Which of the 13 crystals of three elements has a shear modulus of 18.45 GPa, within 2.00 GPa? We calculate the shear modulus of one candidate after another with SevenNet-l3i5+D3(BJ) in SevenNet.

The following table gives the mean nearest-neighbour distance of every candidate, as found in earlier calculations.

```
candidate,structure,mean nearest-neighbour distance (Å)
Ga4Se3S,Pm,2.4210
In3As2P,C2,2.5946
YScO3,Pnma,2.1209
HfTiI8,P2,2.7100
Ga2InN3,P6_3mc,1.9800
ScAuO2,R-3m,2.0804
Si5PbN8,R-3m,1.8504
MgHgS2,P3m1,2.4727
TiSnSe4,P3m1,2.6389
MgZnSe2,R3m,2.4787
HfSeS,P3m1,2.5815
MgZn3Se4,Cm,2.4672
Al5AsP4,R3m,2.3627
```

Since earlier results for crystals of three elements show that a larger mean nearest-neighbour distance mostly comes with a lower shear modulus, we choose the next candidate with this in mind.

1. Beginning with ScAuO2, we find a shear modulus of 34.03 GPa.
2. The result is too high, so we pick YScO3, which has a larger mean nearest-neighbour distance of 2.1209 Å. Its calculation gives 76.30 GPa.
3. The result for YScO3 moved away from the target, against the rule of thumb, so the mean nearest-neighbour distance is not all that counts. The search continues nonetheless. Since the result is above the target, we turn to a crystal with a larger mean nearest-neighbour distance, namely MgZnSe2 (2.4787 Å). It gives 14.54 GPa.
4. Drawing a straight line through the last two results, we expect the target near a mean nearest-neighbour distance of 2.4560 Å. The closest remaining candidate is MgZn3Se4 (2.4672 Å), which yields 17.42 GPa.

We have therefore found the crystal in question and can stop here.